Target: a lattice parameter c of 10.73 Å ± 0.04 Å for CaSnCl4 (P4/nmm). Parameter varied: pressure. Method: rev-vdW-DF2, VASP. The protocol allows calculations at 0, 1, 2, 3 and 4 GPa and at no intermediate or further settings.

Starting at 0 GPa, the calculation yields 10.83 Å. At this stage the result is too high, and pressure usually shortens the lattice parameters. Setting 2 GPa is therefore run next. It gives 10.48 Å. Drawing a straight line through the two latest results puts the target near 0.6 GPa, so the next run is at 1 GPa. It gives 10.62 Å. Settings 0 GPa and 1 GPa are neighbours, and the target of 10.73 Å lies between their results. Neither result is acceptable. The closest is that for 0 GPa, namely 10.83 Å, and linear interpolation between the two suggests the target would be met at about 0.5 GPa.

Each of the runs described is set out in the table that follows, in the order performed.

| pressure (GPa) | c (Å) |
|---|---|
| 0 | 10.83 |
| 2 | 10.48 |
| 1 | 10.62 |